### A search among crystals of space group P4/nmm that contain fluorine for a prescribed formation energy

Calculations with PET-MAD-S 1.6, performed in UPET 0.3.1 for one candidate at a time, are used to find which of 11 crystals of space group P4/nmm that contain fluorine has a formation energy of −3.63 eV/atom to within 0.06 eV/atom.

As a basis for the selection, the table lists the previously known mean atomic mass of each candidate.

| candidate | mean atomic mass (u) |
|---|---|
| CsRbNaScF6 | 40 |
| BaCdPF | 75 |
| CaClF | 32 |
| SrZnNF | 47 |
| SrCaF4 | 34 |
| SrAgSeF | 73 |
| SrCdPF | 63 |
| SrBrF | 62 |
| BaZnAsF | 74 |
| PbClF | 87 |
| BaAgSeF | 86 |

The choice of candidates is guided by earlier results for crystals of space group P4/nmm that contain fluorine, in which a higher mean atomic mass mostly accompanies a higher formation energy. Starting with BaCdPF, one obtains a formation energy of −2.07 eV/atom. Since the result is too high, the search moves to a lower mean atomic mass. The candidate CsRbNaScF6, whose mean atomic mass is 40 u, gives −3.62 eV/atom. This result matches the target within the tolerance, so the crystal is the one being looked for. The search required two runs.